### Results of the Young's modulus search over crystals of space group R3m that contain carbon

To find which of 8 crystals of space group R3m that contain carbon reaches a Young's modulus of 134.81 GPa (within 10.00 GPa), I calculated candidates one after the other using PET-OMAD-S in UPET 0.3.1.

I have listed the volume per atom for every candidate below, as known from earlier calculations.

```
candidate  volume per atom (Å³)
In2CS                      20.6
TiMoCN                      9.8
GeSn2C                     21.6
Si7PbC8                    11.2
Si9C                       18.0
Si7GeC8                    10.5
ZrSiC2                     13.2
Si7SnC8                    11.0
```

The guide here was a trend from earlier results for crystals of space group R3m that contain carbon, in which a larger volume per atom mostly comes with a lower Young's modulus.

I started with Si7GeC8, which gave 399.83 GPa.

The value was above the target. Going to a larger volume per atom meant Si9C, at 18.0 Å³, which gave 134.81 GPa.

Since this is within the tolerance, this crystal is the answer, found after two runs.